Here we search among 9 crystals of space group Fm-3m that contain molybdenum for a crystal with a density of states near the Fermi level of 0.558 states/eV per atom, give or take 0.020 states/eV per atom. Each candidate is calculated separately with PBEsol in the unnamed code.

The volume per atom of each candidate is already known from earlier calculations, and the table below lists it.

<table>
<tr><th>candidate</th><th>volume per atom (Å³)</th></tr>
<tr><td>Nb3Mo</td><td>16.833</td></tr>
<tr><td>TiMo3</td><td>15.214</td></tr>
<tr><td>Sr2TiMoO6</td><td>12.052</td></tr>
<tr><td>Cd2MoSiO6</td><td>10.546</td></tr>
<tr><td>VMo3</td><td>14.697</td></tr>
<tr><td>NbMo3</td><td>15.796</td></tr>
<tr><td>Sr2CrMoO6</td><td>11.650</td></tr>
<tr><td>Ba2TiMoO6</td><td>12.702</td></tr>
<tr><td>TaMo3</td><td>15.807</td></tr>
</table>

Earlier work on crystals of space group Fm-3m that contain molybdenum shows a trend that helps here, since a larger volume per atom tends to come with a higher density of states near the Fermi level. Following this trend, we can pick the next candidate more sensibly.

For TiMo3, the first candidate, the result is 0.778 states/eV per atom.

To bring the value down toward the target, we pick a crystal with a smaller volume per atom, namely Ba2TiMoO6 with 12.702 Å³. It yields 0.325 states/eV per atom.

Estimate by straight line: volume per atom ≈ 13.994 Å³. Next VMo3 (14.697 Å³): 0.527 states/eV per atom.

At this point the search has come to an end without a match. Judging from the results so far and the rule that guided the search, the crystal we are looking for should have a volume per atom between 14.697 Å³ and 15.214 Å³. However, none of the candidates we have not yet tried falls in that range, so there is nothing left to test. The closest result we obtained was that of VMo3, at 0.527 states/eV per atom, after three runs in total.